We look for the share of S replaced by Se at which the lattice parameter a of TiS2 (single layer) equals 3.45 Å, allowing a tolerance of 0.01 Å. The answer comes from calculations with PBE in VASP. For this question, results exist at 0, 25, 50, 75 and 100 % only.

The first run, at 25 %, gives 3.38 Å. The value is below the target. One run alone does not show the direction, so we try 0 % next and obtain 3.34 Å.

Drawing a straight line through the last two points gives about 69 % for the target. The nearest setting we can use is 75 %. It gives 3.45 Å. This is close enough to 3.45 Å to stop, after three runs in total.